Using VASP 6.6.1 and r2SCAN, we look for the share of Pt replaced by Ag at which the calculated distance to the site's neighbours of Pt4SiGe3 (Pm) equals 2.7621 Å, allowing a deviation of 0.0010 Å. The calculations in this exercise can only be run at the following settings: 0, 6.25, 12.5 and 25 %.

Our first run is at 6.25 %, and it comes out at 2.7602 Å.

This is too low, and from a single run we cannot tell which way to go, so we make a second run at 12.5 %. It gives 2.7626 Å. This lies within the tolerance of the target, so the search ends here.